# Matching a target volume per atom within a set of crystals that contain manganese

Calculations with r2SCAN in VASP, performed for one candidate at a time, were used to find which of 13 crystals that contain manganese has a volume per atom of 12.7 Å³, within 0.5 Å³.

The table below lists the known mean atomic mass of each candidate.

```
candidate,mean atomic mass (u)
MgMnTeSe (Pmm2),71
Ti3TaMn4 (C2/m),68
CaMnO3 (P6_3/mmc),29
MnFe2 (CdI2 type),56
Mn3Al2Re (Amm2),67
Ba2MnWO6 (Fm-3m),61
MnF2 (rutile),31
CaMnO3 (Pnma),29
MnAuSb (half-Heusler),125
MnPtSb (P4_2/mmc),124
Mn3Sn (Cu3Au type),71
Mn4Al5Co (P4/mmm),41
MnIr (Cmmm),124
```

In earlier results for crystals that contain manganese, those with a higher mean atomic mass were mostly found to have a larger volume per atom, and the candidates were selected accordingly. The first candidate, CaMnO3 (Pnma), gives a volume per atom of 10.4 Å³. The result falls short of the target. Moving to a higher mean atomic mass, we calculated Mn4Al5Co (41 u) and obtained 13.0 Å³. The search among crystals stopped here, with the sought crystal identified after two runs.